Among 14 crystals that contain hafnium, we seek one with a formation energy of -1.62 eV/atom ± 0.06 eV/atom, computing candidates in turn with LDA using Quantum ESPRESSO 7.5. Each candidate's mean nearest-neighbour distance, taken from earlier calculations, is listed in the table.

| candidate | mean nearest-neighbour distance (Å) |
|---|---|
| HfAlPd2 (Heusler) | 2.7261 |
| HfN (zinc blende) | 2.0838 |
| Hf3Nb3CrN7 (Cm) | 2.1108 |
| ZrHfNb2W2 (Pmma) | 2.8204 |
| Hf4C3N (Pm-3m) | 2.2749 |
| ZrHfTa2Si4 (Pm) | 2.5098 |
| Zr3Hf3C2N2 (Pm) | 2.2313 |
| HfNi2Si2 (I4/mmm) | 2.3447 |
| Zr2HfTiSi4 (Pmm2) | 2.6419 |
| ZrHfN2 (P4/mmm) | 2.2468 |
| Sr2HfTiO6 (P4/m) | 2.0850 |
| ScHfCo4Si4 (Cmmm) | 2.3228 |
| CaHfS3 (P3m1) | 2.5659 |
| Zr3HfC2N2 (Cm) | 2.2712 |

Guided by earlier results, in which crystals that contain hafnium with a larger mean nearest-neighbour distance mostly show a higher formation energy, the search proceeds accordingly.

The calculation begins with HfNi2Si2 and yields -0.84 eV/atom.

The result exceeds the target. Next is Hf3Nb3CrN7, with a smaller mean nearest-neighbour distance of 2.1108 Å, which yields -1.65 eV/atom.

This crystal meets the target of -1.62 eV/atom, ending the search after two runs.